## Choosing a crystal with a set surface energy from a group of films with (11-20) faces

The question was which of 10 films with (11-20) faces would reach a surface energy of 0.253 J/m², to within 0.050 J/m². To answer it, the surface energy was calculated for one candidate after another with PBEsol, using Quantum ESPRESSO.

For each candidate, the mean nearest-neighbour distance was known from earlier calculations. The values were as follows.

| candidate | crystal structure | film | mean nearest-neighbour distance (Å) |
|---|---|---|---|
| Zn3CdHgS5(11-20) | R3m | 7.8 Å | 2.31 |
| BN(11-20) | wurtzite | 6.4 Å | 1.49 |
| Al3Co(11-20) | R-3m | 8.4 Å | 2.46 |
| CaCd2P2(11-20) | P-3m1 | 8.5 Å | 2.64 |
| ZnHg4Se5(11-20) | R3m | 6.4 Å | 2.54 |
| MgZn2CdO4(11-20) | P3m1 | 8.3 Å | 1.95 |
| GaInSbAs(11-20) | P3m1 | 4.3 Å | 2.50 |
| RbKCl2(11-20) | R-3m | 9.0 Å | 3.06 |
| MgSnO3(11-20) | R-3 | 5.3 Å | 2.00 |
| Zn2TeSe(11-20) | P3m1 | 6.2 Å | 2.44 |

Since earlier results for films with (11-20) faces mostly paired a larger mean nearest-neighbour distance with a lower surface energy, this was used to decide which candidate to try. First, Al3Co(11-20) was calculated, giving a surface energy of 1.604 J/m². Because the result was too high, the search turned to a larger mean nearest-neighbour distance. RbKCl2(11-20), with a mean nearest-neighbour distance of 3.06 Å, gave 0.251 J/m². This identified the crystal that had been sought, so no more candidates were checked.